Among 11 crystals that contain beryllium, we look for a density of 4.2 g/cm³. A deviation of up to 0.1 g/cm³ is accepted. Candidates are calculated one by one with PET-OMat-S, using UPET 0.3.1.

We already have the mean atomic mass for all candidates. They are listed here.

```
candidate,structure,mean atomic mass (u)
BeHg2S3,Imm2,84.40
ZnBe3Se3S,R3m,45.17
BeCd2Se2S,Imm2,70.64
Zn2BeSe2S,P3m1,54.96
ZnBe6Ni,R-3m,22.27
Li2BeSnS4,I-4,33.73
BeAu2SnS4,I-4,81.24
La2YScBe4O10,P1,33.76
Mg3Be3Cd2S8,Cmm2,36.33
Na2BeSnS4,I-4,37.74
BeSiN2,I-42d,16.28
```

In crystals that contain beryllium, mean atomic mass and density mostly rise together: a higher mean atomic mass goes with a higher density. Earlier results show this, and we use it here.

For Li2BeSnS4, the first candidate, the density is 2.8 g/cm³.

Since the result is too low, we choose a crystal with a higher mean atomic mass. This is Zn2BeSe2S, at 54.96 u. Its result is 4.5 g/cm³.

A straight line through the last two results reaches the target at a mean atomic mass near 51.21 u. The closest candidate still left is ZnBe3Se3S (45.17 u), which gives 4.2 g/cm³.

This crystal meets the target of 4.2 g/cm³. The search ends after three runs.